Dependence of the strain normal to the plane of YScIn2N4 (Cm) on biaxial strain in the (100) plane

For YScIn2N4 (Cm), we seek the biaxial strain in the (100) plane at which the strain normal to the plane comes to 1.1 % within 0.1 %, using PET-MAD-S 1.6 calculations in UPET. Calculations are available only at -2, -1, +1 and +2 %, so the answer must be chosen from these settings.

Starting at +1 % gives -0.6 %. The value so far is too low. Since a crystal that is stretched in a plane usually gets thinner across it, the next run uses -1 %, which gives 0.6 %. The last two points, joined by a straight line, meet the target at roughly -1.8 %. The closest available setting is -2 %, with a result of 1.1 %. The result is within the tolerance, which ends the search after three runs.